This search looks for the strain along [001] under uniaxial stress that gives LaAlO3 (I4/mcm) a density of 6.528 g/cm³ ± 0.007 g/cm³. The runs are made with PET-MAD-S 1.6 in UPET. The available settings are limited to -1, 0, +1 and +2 %.

The search begins at 0 %, which gives 6.582 g/cm³.

So far the value is too high. It is known that stretching a crystal usually lowers its density. This points to +1 % as the next setting. The result is 6.548 g/cm³.

By a straight line through the last two results, the target lies at about +1.6 %. The nearest setting available is +2 %. There the result is 6.515 g/cm³.

The settings +1 % and +2 % are neighbours. The target 6.528 g/cm³ lies between their results. Neither result is within the tolerance. The closest is +2 %, with 6.515 g/cm³. A straight line between the two results reaches 6.528 g/cm³ at about +1.6 %.

All runs are listed below in the order they were made.

```
strain (%)  density (g/cm³)
0                     6.582
1                     6.548
2                     6.515
```